Finding the share of Ga replaced by Al at which GaIn3Se4 (P3m1) reaches a target volume per atom

The goal is a volume per atom of 28.877 Å³ for GaIn3Se4 (P3m1), within 0.007 Å³, by adjusting the share of Ga replaced by Al. The runs below were done with MACE-MPA-0+D3(BJ) in MACE 0.3.16. The set of settings is fixed at 0, 33.3, 66.7 and 100 %, and runs outside that set are not possible.

A first run at 0 % comes out at 28.948 Å³. The first run used a setting at one end of the range, and its value came out too high. That leaves only the settings on one side, so the next run uses 33.3 %. It gives 28.895 Å³.

That moved in the right direction but not far enough. Going further, to 66.7 %, gives 28.861 Å³. Between the neighbouring settings 33.3 % and 66.7 % the result passes through 28.877 Å³, but neither run lands within tolerance, so no setting qualifies. The nearest is 66.7 %, giving 28.861 Å³. A linear estimate between the two places the target near 51 %.